## Adjusting share of In replaced by Al to set the lattice parameter a of GaIn3O6 (R3)

The aim is to find the share of In replaced by Al at which the lattice parameter a of GaIn3O6 (R3) equals 4.85 Å to within 0.03 Å. Calculations were performed with PBEsol in VASP. Within this data set, the setting takes the values 0, 33.3, 66.7 and 100 % only.

The search starts at 0 %, with a result of 5.39 Å. A value that is too high at the very end of the range leaves only the settings on one side to be tried, and the search accordingly moved to 66.7 %, where the result was 5.02 Å. A straight line through the last two runs reaches the target at about 97 %. The nearest available setting is 100 %, which gives 4.83 Å. With this result inside the tolerance, the search is complete. It required three runs.